Target: an elastic constant C33 of 368.8 GPa, within 4.0 GPa. Candidates: 14 crystals that contain germanium. Method: GFN1-xTB in tblite, one candidate per run. For each candidate, the mean nearest-neighbour distance is known from earlier calculations. The values are as follows.

```
candidate   structure  mean nearest-neighbour distance (Å)
SiGe3Sn2         P3m1                               2.5302
Si5Ge2Pb          R3m                               2.4593
Si14GeSn        P-4m2                               2.4271
Si4GeSnC2        P3m1                               2.0919
Si5Ge3SnC3       P3m1                               2.1087
Si3Ge3SnC         R3m                               2.2069
SiGeSn2         P-4m2                               2.6191
Si5Ge4Sn3        P3m1                               2.4901
GeC          wurtzite                               2.0046
Ge11Pb           P3m1                               2.5236
Si2Ge3C          P3m1                               2.2501
SiGe2            P3m1                               2.4695
Si6GePb          P3m1                               2.4589
Ge3C            P-6m2                               2.1442
```

Among crystals that contain germanium, those with a larger mean nearest-neighbour distance mostly have a lower elastic constant C33, according to earlier results. The search uses this trend.

The search begins with Si3Ge3SnC, which gives 138.0 GPa. Below the target, the search moves to a smaller mean nearest-neighbour distance and takes GeC (2.0046 Å). This gives 370.8 GPa. It meets the target within the tolerance. The search ends after two runs.